The aim is to find the biaxial strain in the (001) plane that brings the density of SiGe (P2_1/m) to 3.816 g/cm³, within 0.010 g/cm³. We answer this with PBEsol in VASP. The available settings are limited to -2.4, -1.2, 0, +1.2 and +2.4 %.

At 0 %, the first calculation yields 3.893 g/cm³.

We know that stretching a crystal usually lowers its density. As the present value is too high, the search continues with +1.2 % and obtains 3.822 g/cm³.

The search therefore ends after two runs, since the result falls within the tolerance.